Which of 11 crystals of four elements has a band gap of 0.904 eV, within 0.050 eV? I calculate the band gap with PBE+D3(BJ) in Quantum ESPRESSO 7.5, one candidate at a time. I took crystal structures that had already been relaxed with LDA.

The mean atomic mass of each candidate is already known and listed below.

```
candidate          mean atomic mass (u)
Zn2Cd2TeSe3 (R3m)                  90.0
Ga2In4As3P3 (Cm)                   76.4
Rb2In2Br3F3 (R3m)                  69.7
AlIn2As2P (Cm)                     72.9
LiLa4AuO8 (Cmmm)                   63.4
Tl2Cu2Se3S (C2)                   100.6
GaIn2AsP2 (Imm2)                   72.7
AlIn3As3P (R3m)                    78.4
In2BAsP2 (Imm2)                    62.9
LiLa4AgO8 (Cmmm)                   57.0
LiLa4CuO8 (Cmmm)                   53.9
```

I choose the candidates using a trend from earlier results: among crystals of four elements, the band gap is mostly smaller where the mean atomic mass is higher.

My first calculation is for In2BAsP2, which gives 0.301 eV. The result is below the target. I therefore choose LiLa4CuO8, with a lower mean atomic mass of 53.9 u, and get 0.937 eV. I have found my crystal. LiLa4CuO8 comes to 0.937 eV, after two runs in total.